Target: a density of states near the Fermi level of 1.40 states/eV per atom, with a tolerance of 0.04 states/eV per atom. Candidates: 9 crystals of space group I4/mmm that contain iridium. Each is calculated in turn with PBEsol in VASP. Here are the candidates with their known mean atomic masses:

```
candidate	mean atomic mass (u)
Al6Ir	50.59
AlIr7	171.57
Pt5Ir4	193.81
PdIr2	163.62
CoIr2Si6	67.99
Ir2Si2Ge	102.65
Co2Ir2Ru	120.68
Ni2IrSi6	53.12
PtRhIr2	170.61
```

The choice is guided by earlier results for crystals of space group I4/mmm that contain iridium, where a higher mean atomic mass mostly went along with a higher density of states near the Fermi level.

The first candidate is Al6Ir, with a density of states near the Fermi level of 0.34 states/eV per atom.

That's too low, so next is a crystal with a higher mean atomic mass: AlIr7, at 171.57 u. It gives 0.78 states/eV per atom.

The result is below the target, which points to a crystal with a higher mean atomic mass. For Pt5Ir4, with a mean atomic mass of 193.81 u, the value obtained is 1.42 states/eV per atom.

The value is within the tolerance, so the search ends with this crystal after three runs.